Among 14 crystals of space group P-3m1, we search for one whose minimum optical phonon frequency equals 32 cm⁻¹ to within 6 cm⁻¹. Each candidate is calculated in turn with PET-OMat-S in UPET. Each candidate's bulk modulus is known from earlier calculations. These values are shown below.

| candidate | bulk modulus (GPa) |
|---|---|
| Hf3TiNb2N6 | 265 |
| VCrAs2 | 75 |
| In3Ag2 | 53 |
| Cu2AuBi3 | 67 |
| Zr4BS2N | 152 |
| Al6Co3Ni2Ag | 146 |
| HfTa5C6 | 298 |
| FeCo2Si6 | 143 |
| InCuSn2 | 42 |
| Al2CuRu3 | 203 |
| CrNiP2 | 160 |
| TlIr2Ge2 | 133 |
| Cs4CuRhC4 | 30 |
| MnCdTe2 | 47 |

Within crystals of space group P-3m1, earlier results link a higher bulk modulus to a higher minimum optical phonon frequency in most cases, which offers a guide for the search.

The first candidate is VCrAs2, and its minimum optical phonon frequency comes out as 178 cm⁻¹.

Being above the target, this result leads us to Cs4CuRhC4, which has a lower bulk modulus of 30 GPa. The calculation returns 36 cm⁻¹.

That crystal meets the target within the tolerance, so the search concludes here, having taken two runs.